Biaxial strain in the (001) plane and the density of KLaTi2O6 (Amm2): locating a target value

Find the biaxial strain in the (001) plane for which the density of KLaTi2O6 (Amm2) equals 5.07 g/cm³, within 0.01 g/cm³. The calculations use PBEsol and run in Quantum ESPRESSO. A calculation is possible at -2, -1, 0, +1 and +2 %, but at no other setting.

Start with 0 %. The calculation returns 5.21 g/cm³.

The value so far is too high. We know that stretching a crystal usually lowers its density. So the next setting is +2 %, on the side this points to. It gives 5.07 g/cm³. This is within the tolerance, so the search ends.